# Which of the crystals that contain indium meets a target band gap

Which of 15 crystals that contain indium has a band gap of 1.95 eV, within 0.09 eV? The band gap is calculated with LAK in VASP, one candidate at a time. The structures used here had been relaxed beforehand with a different method, PBEsol. Each candidate's mean atomic mass is already available. Here they are.

```
candidate             mean atomic mass (u)
In2SbP (R-3m)                        95.59
AlInGeSnO6 (R3)                      42.91
GaIn3AsP3 (R3m)                      72.75
In2CoCu (P4/mmm)                     88.03
ZnIn2O4 (spinel)                     51.29
InAs (zinc blende)                   94.87
InAg2Sn (P4/mmm)                    112.32
InCuAgPt (Pmmm)                     120.33
MnInBr3 (R3m)                        81.89
Na4In2SbAs (P4/mmm)                  64.79
Al3InAs2P2 (Pmm2)                    50.94
InFeAgPd (F-43m)                     96.24
InAgTeS (I2_12_12_1)                 95.59
GaInS2 (Pmn2_1)                      62.17
AlGaIn6N8 (P3m1)                     56.11
```

In earlier results for crystals that contain indium, a smaller band gap mostly came with a higher mean atomic mass, so the mean atomic mass serves as a guide.

1. The search opens with In2CoCu, and the result is 0.00 eV.
2. The result is below the target. Moving to a lower mean atomic mass, we try Al3InAs2P2 (50.94 u), which gives 1.82 eV.
3. Since the value falls short, we turn to AlInGeSnO6, with a lower mean atomic mass of 42.91 u. The result is 1.99 eV.

That matches 1.95 eV closely enough, so this crystal is the one.